**Finding the share of Rb replaced by Cs that gives RbH (rock salt) a target lattice parameter a**

Using optB88-vdW in CP2K, I searched for the share of Rb replaced by Cs that gives RbH (rock salt) a lattice parameter a of 6.0033 Å, within 0.0200 Å. Runs were possible only at 0, 25, 50, 75 and 100 %, so the answer is limited to these settings.

The run at 0 % comes first and gives 5.9608 Å. The first run uses the setting at one end of the range and gives a value that is too low. Only settings on one side remain, so 25 % comes next. It gives 6.0784 Å. The closest result I obtained is 5.9608 Å, for 0 %. It is not within the tolerance of the target. The neighbouring settings 0 % and 25 % bracket 6.0033 Å, and a straight line between their results crosses it at about 9 %.